The study seeks the strain along [11-20] under uniaxial stress at which Hg2TeSe (P3m1) has a volume per atom of 31.613 Å³, within 0.020 Å³. We run PET-OMAD-S in UPET to find it. Runs are available at -2.4, -1.2, 0, +1.2 and +2.4 % and at no other setting.

We start at 0 % and obtain 31.711 Å³.

The value so far is too high. Since stretching a crystal usually gives it more volume, the search moves to −1.2 %, which gives 31.606 Å³. With this the search reaches 31.613 Å³ within the tolerance and stops.